### Which biaxial strain in the (010) plane gives AlGaO3 (C2/m) the wanted minimum direct gap

For AlGaO3 (C2/m), we vary the biaxial strain in the (010) plane and calculate the minimum direct gap with PBE+D3 in SIESTA until it meets 2.90 eV, within 0.02 eV. Before these calculations, we relax all crystal structures with PBE. The available runs cover -1.2, 0, +1.2 and +2.4 % and no other settings.

We start at -1.2 % and obtain 3.13 eV. Because the first run already sits at an extreme setting and its value is too high, the search can only move in one direction. The next run takes +1.2 % and yields 2.89 eV. That is within the tolerance, which ends the search after two runs.